Among 9 crystals that contain iodine, we are looking for one whose elastic constant C12 is 9.77 GPa, to within 1.00 GPa. Each candidate is calculated in turn with PET-MAD-S 1.6 in UPET 0.3.1. From earlier calculations, we already know the mean nearest-neighbour distance of each candidate. The table below lists these values.

| candidate | mean nearest-neighbour distance (Å) |
|---|---|
| Li6MgI8 (Fm-3m) | 2.97 |
| Rb2CdI2Cl2 (I4/mmm) | 2.98 |
| CsRbSI3Br3 (R3m) | 2.90 |
| Mg2IBr3 (P-6m2) | 2.63 |
| Ba2SbI (P4/mmm) | 3.47 |
| ScAs2S4I (P4/mmm) | 2.54 |
| Cu2ICl (P3m1) | 2.39 |
| Li3AuI4 (I4/mmm) | 2.93 |
| Cs2CdPbI6 (Fm-3m) | 3.27 |

We can use what earlier results tell us about crystals that contain iodine. In these, the ones with a larger mean nearest-neighbour distance mostly have a lower elastic constant C12, and this steers the search.

1. We begin with Mg2IBr3, which gives 31.02 GPa.
2. We are too high, which points to a crystal with a larger mean nearest-neighbour distance. With 2.97 Å, Li6MgI8 fits, and it gives 11.90 GPa.
3. A straight line through the last two results puts the target at a mean nearest-neighbour distance of about 3.01 Å. Of the candidates left, Rb2CdI2Cl2 comes nearest (2.98 Å), and it gives 10.04 GPa.

Rb2CdI2Cl2 meets the target with 10.04 GPa, after three runs.